The task is to find a crystal with a density of 4.1 g/cm³, within 0.3 g/cm³, among 12 crystals of space group Pmn2_1. Calculations run one by one with PET-OMat-S in UPET.

The mean atomic mass is already known for every candidate:

```
candidate   mean atomic mass (u)
ZrTiPt2Si2                  97.6
Li2AlFeO4                   20.1
TiCrO4                      27.3
NiPt2Ge                    130.4
MnFeNi2P2                   48.4
Pb2SeS                     131.4
GaAlN2                      31.2
ZrGeO4                      38.0
HfNiSiGe                    84.5
GaAlAs2                     61.6
TiWN                        81.9
GaAlP2                      39.7
```

Earlier results for crystals of space group Pmn2_1 show a trend. Those with a higher mean atomic mass mostly have a higher density. This guides the choice of the next candidate.

The first candidate is NiPt2Ge. Its density comes out as 14.2 g/cm³.

That is too high. Next comes a crystal with a lower mean atomic mass: Li2AlFeO4, at 20.1 u. It gives 3.1 g/cm³.

By a straight line through the last two points, the target lies at a mean atomic mass of about 30.0 u. The next pick is GaAlN2 (31.2 u), which gives 4.6 g/cm³.

Linear estimate from the last two results: mean atomic mass of about 27.5 u. Nearest remaining candidate: TiCrO4, 27.3 u. Result: 4.0 g/cm³.

The target was 4.1 g/cm³. This crystal meets it. No further candidates are needed.